# Searching films that contain strontium for a wanted surface energy

The question here is which of 11 films that contain strontium reaches a surface energy of 1.129 J/m², give or take 0.030 J/m². We calculated the surface energy one candidate at a time, using PBE in Quantum ESPRESSO.

For each candidate, the mean nearest-neighbour distance is known from previous calculations:

```
candidate,crystal structure,film,mean nearest-neighbour distance (Å)
Sr4Sb2O(100),I4/mmm,10.0 Å,2.8585
SrHg(110),CsCl type,5.7 Å,3.3197
Sr2AgAuBi2(11-20),P-6m2,9.8 Å,2.9573
Sr2SeS(110),P4/mmm,9.3 Å,3.0324
Sr2NF(11-20),R-3m,3.8 Å,2.3509
SrZn2N2(11-20),P-3m1,7.1 Å,2.1473
Sr2HfO4(010),Pbam,5.2 Å,2.1615
SrCaTeS(11-20),R3m,6.6 Å,2.9044
K2Ba3Sr3(11-20),R3m,3.5 Å,4.2641
Ba3SrBi2(100),Immm,5.3 Å,3.4909
SrCaBr4(11-20),R-3m,10.4 Å,2.9844
```

Previous results for films that contain strontium suggest that the mean nearest-neighbour distance and the surface energy tend to move in opposite directions: a larger mean nearest-neighbour distance mostly means a lower surface energy. We let this guide our choice.

1. We started with Sr2SeS(110), which gives 0.351 J/m².
2. Since this is too low, the next candidate should have a smaller mean nearest-neighbour distance. We chose Sr2HfO4(010) (2.1615 Å) and got 1.122 J/m².

Since this is within the tolerance of the target, we can stop here.